Calculations with r2SCAN+rVV10 in VASP 6.6.1 determine the effective hole mass of 12 sheets that contain selenium, one at a time, until one comes to 1.316 mₑ, within 0.100 mₑ. Structures used here come from an earlier relaxation with r2SCAN+D3(BJ). Below is the band gap of each candidate, taken from earlier calculations.

\begin{tabular}{lrr}
\hline
candidate & form & band gap (eV) \\
\hline
ZrHfSe4 & single layer & 0.85 \\
HfSeS & single layer & 1.02 \\
WSeS & single layer & 1.83 \\
Hf2Se3S & 2 layers & 0.91 \\
W2SeS3 & single layer & 1.90 \\
In4Se3S & 2 layers & 1.55 \\
Mo4Se7S & 2 layers & 1.18 \\
Ga2SeS & single layer & 2.66 \\
Mo2SeS3 & 2 layers & 1.17 \\
Ga4SeS3 & 2 layers & 2.35 \\
BiSb5Te7Se2 & single layer & 0.81 \\
In2TeSe & single layer & 1.80 \\
\hline
\end{tabular}

For sheets that contain selenium, earlier results link the band gap to the effective hole mass: where the band gap is larger, the effective hole mass is mostly larger. The choice of candidates follows this. The first candidate is BiSb5Te7Se2, with an effective hole mass of 0.404 mₑ. This is too low, so a crystal with a larger band gap is next: Mo2SeS3, at 1.17 eV. It gives 0.955 mₑ. Linear estimation places the target at a band gap near 1.41 eV. Among the candidates left, In4Se3S lies nearest, at 1.55 eV, and its result is 3.382 mₑ. A linear estimate from the last two results gives a band gap of about 1.23 eV. Of the remaining candidates, Mo4Se7S (1.18 eV) is closest. It yields 1.313 mₑ. This crystal satisfies the target, and no further candidates are needed.